Target for this search: a formation energy of −1.09 eV/atom, within 0.02 eV/atom, among 11 crystals of space group P6_3mc that contain selenium. The candidates are calculated one by one with PBE in VASP 6.6.1.

The following table gives the known mean atomic mass of each candidate.

```
candidate  mean atomic mass (u)
CdPbSeS                     108
MgCdSe2                      74
SrSnSe3                      89
MgSe                         52
Zn3Te2Se                     88
ZnCdSe2                      84
MgHgSe2                      96
Mg3Te2Se                     68
K6ZnSe4                      56
MgZnSe2                      62
Cd3Te2Se                    112
```

Previous results for crystals of space group P6_3mc that contain selenium point to a common tendency, namely that a higher mean atomic mass mostly accompanies a higher formation energy. This informs the choice.

Starting with CdPbSeS, the result was −0.49 eV/atom. As the value is too high, the search moved to a lower mean atomic mass, choosing MgZnSe2 (62 u). The calculation gave −0.97 eV/atom. The value lies above the target. The next calculation was for MgSe, which has a lower mean atomic mass (52 u), and the result was −1.26 eV/atom. Drawing a straight line through the previous two results pointed to a mean atomic mass of about 58 u. Among those left, K6ZnSe4 (56 u) was closest. Its result was −1.09 eV/atom. This identifies the crystal in question, and no further candidates were examined.